Which of 10 crystals of three elements has a Debye temperature of 538.19 K, within 10.00 K? We calculate the Debye temperature for one candidate at a time with MACE-MPA-0 in MACE 0.3.16.

For each candidate, the mean nearest-neighbour distance is known from earlier calculations. The table shows these values.

```
candidate  structure  mean nearest-neighbour distance (Å)
Ge2Sn5Pb3        R3m                                2.802
Zn2AgAu       P4/mmm                                2.768
HgPt3O6         Cmmm                                2.061
Ru2SiGe       P4/mmm                                2.564
NbPdSi         P-62m                                2.511
Co3NiRh         Imm2                                2.454
LaInPd         P-62m                                2.983
Na5Au3O4      I4/mmm                                2.197
ZnCd3O4        P-43m                                2.093
NbMnO4          Cmmm                                1.988
```

Earlier results for crystals of three elements show that those with a larger mean nearest-neighbour distance mostly have a lower Debye temperature. This guides the choice.

Candidate 1 is Ru2SiGe, with a result of 453.75 K. This falls short. The next candidate, NbPdSi, has a smaller mean nearest-neighbour distance of 2.511 Å. Its result is 407.72 K. Against the rule of thumb, NbPdSi moved away from the target. Other factors than mean nearest-neighbour distance matter too. We go on. To bring the value up, I picked Na5Au3O4, with a smaller mean nearest-neighbour distance (2.197 Å), and got 283.31 K. The result for Na5Au3O4 moved away from the target, against the rule of thumb. So mean nearest-neighbour distance is not all that counts. The search goes on. Since the result is too low, a candidate with a smaller mean nearest-neighbour distance is chosen. NbMnO4 has a mean nearest-neighbour distance of 1.988 Å and gives 534.78 K. This crystal is the match. The search took four runs.